Which crystal has an effective hole mass of 1.922 mₑ, within 0.080 mₑ? There are 15 crystals of space group C2/c to choose from. We calculate the effective hole mass for one at a time, with r2SCAN in GPAW. Start with what is known. Earlier calculations give the following band gaps for the candidates.

```json
[
  {"candidate": "BiO2", "band gap (eV)": 1.64},
  {"candidate": "LaNbS4", "band gap (eV)": 0.81},
  {"candidate": "Na3BS3", "band gap (eV)": 2.97},
  {"candidate": "SiGe", "band gap (eV)": 0.74},
  {"candidate": "YSc2N3", "band gap (eV)": 0.45},
  {"candidate": "Hf2N2O", "band gap (eV)": 2.51},
  {"candidate": "CsAlS2", "band gap (eV)": 4.10},
  {"candidate": "CO2", "band gap (eV)": 7.76},
  {"candidate": "Si2GeO6", "band gap (eV)": 4.47},
  {"candidate": "Na3BSe3", "band gap (eV)": 2.45},
  {"candidate": "Sc3InN4", "band gap (eV)": 1.46},
  {"candidate": "LuYSi2O7", "band gap (eV)": 5.38},
  {"candidate": "VAg3O4", "band gap (eV)": 1.14},
  {"candidate": "SiGe2SnO8", "band gap (eV)": 2.67},
  {"candidate": "AgSbS2", "band gap (eV)": 1.58}
]
```

To choose, we look at earlier results for crystals of space group C2/c. There, a larger effective hole mass mostly goes with a larger band gap.

1. The first candidate is Sc3InN4. Its effective hole mass comes out as 0.608 mₑ.
2. This is too low. So we pick a crystal with a larger band gap: LuYSi2O7, with 5.38 eV. It gives 2.582 mₑ.
3. A linear estimate from the last two results gives a band gap of about 4.07 eV. Among the crystals left, CsAlS2 is nearest, at 4.10 eV. There we get 1.926 mₑ.

This crystal is the one we were looking for.